This entry records a search for the share of Al replaced by In that brings the lattice parameter a of AlN (wurtzite) to 3.4166 Å, with a tolerance of 0.0200 Å. Each run uses r2SCAN+D4 in the unnamed code. Runs can be carried out at 0, 25, 50, 75 and 100 %, and nowhere in between.

The first run, at 0 %, gives 3.0989 Å. With the first result too low at an end of the range, only one side of the settings was left to try. Setting 50 % came next and yielded 3.3215 Å. A straight line through the last two runs reaches the target at about 71 %. The nearest available setting is 75 %, which gives 3.4235 Å. As this is within the tolerance around the target, the search ends.